I want the band gap of BeS (zinc blende) to come to 3.31 eV, within 0.01 eV, and I search for the volume per atom that achieves this with revPBE calculations in VASP. Keep in mind that the calculations cover just 14.194, 14.261, 14.441, 14.49, 15.081 and 15.377 Å³. Values in between were not computed.

The first calculation is at 14.49 Å³. It gives 3.23 eV. The result falls short of the target, and a single run gives no direction. I therefore try 15.081 Å³, which yields 3.31 eV. That is close enough to 3.31 eV, and the search ends.